For TlGeN2 (P6_3/mmc), we seek the pressure that yields a lattice parameter c of 11.85 Å to within 0.01 Å, by means of PBEsol calculations in SIESTA. The settings considered here are limited to 0, 1.5, 3 and 6 GPa.

The search begins at 0 GPa, where the value is 11.90 Å.

The present value is too high. Because pressure usually shortens the lattice parameters, the appropriate next setting is 3 GPa, and this yields 11.87 Å.

A linear estimate based on the last two runs places the target near 5.0 GPa. The closest setting available is 6 GPa, which yields 11.84 Å.

The result agrees with 11.85 Å to within the tolerance, so the search ends here, after three runs in total.